I now ask what biaxial strain in the (001) plane brings the mean nearest-neighbour distance of FeNi (Pmmn) to 2.4473 Å, allowing a tolerance of 0.0020 Å. To find out, I carried out a series of PET-OMat-S calculations in UPET 0.3.1. Calculations are available only at the following settings: -2, -1, 0, +1 and +2 %.

A first calculation at 0 % yields 2.4708 Å.

The search has so far produced a value that is too high. As stretching a crystal usually moves its atoms apart, the setting to try next is -1 %. Its result is 2.4588 Å.

On a linear estimate from the last two runs, the target lies at about -2.0 %. The next run was therefore at -2 %, which is as close as the settings allow, and it gives 2.4475 Å.

This lies within the tolerance of the target, so I end the search here, after three runs.